## Finding a crystal with a set effective electron mass among crystals of space group P-3m1

I searched 10 crystals of space group P-3m1 for one with an effective electron mass of 0.293 mₑ, allowing 0.010 mₑ either way. The effective electron mass of each candidate came from a separate r2SCAN calculation in VASP 6.6.1.

Earlier calculations give the minimum direct gap for every candidate, listed here:

```
candidate  minimum direct gap (eV)
LaScAl2O6                     4.27
BaSr2O3                       3.17
YScGa2O6                      3.58
Sb2O3                         0.97
ScAl2GaO6                     4.14
CaAg2S2                       1.26
CsAu3Te2                      2.61
As2O3                         1.79
Hf2SeN2                       2.19
Bi2O3                         1.92
```

Among crystals of space group P-3m1, a larger minimum direct gap has mostly gone with a larger effective electron mass in earlier results. I used that to guide the choice.

The search begins with BaSr2O3. Its effective electron mass is 0.542 mₑ.

The value is too high. Going to a smaller minimum direct gap leads to CsAu3Te2 at 2.61 eV, which gives 0.306 mₑ.

The last two results, joined by a straight line, reach the target at a minimum direct gap near 2.58 eV. Hf2SeN2 is the nearest remaining candidate, at 2.19 eV, and comes out at 0.421 mₑ.

The result for Hf2SeN2 moved away from the target, against the rule of thumb, so the minimum direct gap is not all that counts. The search goes on. With the result too high, the search moves to Bi2O3, whose minimum direct gap is 1.92 eV, a smaller value. It yields 0.293 mₑ.

That is close enough to 0.293 mₑ, so the search stops with this crystal.